# Finding the strain along [110] under uniaxial stress at which TaP (I4_1md) has a given mean nearest-neighbour distance

Find the strain along [110] under uniaxial stress for which the mean nearest-neighbour distance of TaP (I4_1md) equals 2.5130 Å, within 0.0003 Å. The calculations use PBEsol and run in the unnamed plane-wave code. A calculation is possible at -0.8, 0, +0.8 and +1.6 %, but at no other setting.

At -0.8 %, the first calculation gives 2.5044 Å. The value so far is too low. We know that stretching a crystal usually moves its atoms apart. So the next setting is 0 %, on the side this points to. It gives 2.5103 Å.

This is closer, but the target is not yet reached. We go further, to +0.8 %. There we get 2.5128 Å. This is within the tolerance, so the search ends.